I searched 10 crystals of space group P4/mmm for an elastic constant C12 of 61.17 GPa, allowing 7.00 GPa either way, calculating one candidate at a time with PBE in GPAW.

Here are the candidates with their volume per atom, as found in earlier calculations:

| candidate | volume per atom (Å³) |
|---|---|
| CsSnICl2 | 40.21 |
| Mg2CdPI2Cl | 26.97 |
| TaWC2 | 10.84 |
| CoRu2W | 13.48 |
| YPbPS | 24.59 |
| TaNbW2 | 17.00 |
| SnPb3Te4 | 34.60 |
| NaLiSc2Se4 | 21.14 |
| InCu | 17.75 |
| Sn2TeS | 29.16 |

For crystals of space group P4/mmm, the earlier data suggest a pattern: the volume per atom and the elastic constant C12 mostly move in opposite directions. So when I needed a lower elastic constant C12, I looked at candidates with a larger volume per atom.

I started with InCu, whose elastic constant C12 came out as 77.62 GPa. Since the result was too high, the next candidate needed a larger volume per atom. I chose YPbPS, with 24.59 Å³, and got 64.28 GPa. The value is close enough to 61.17 GPa, so this crystal is the one I wanted, found after two runs.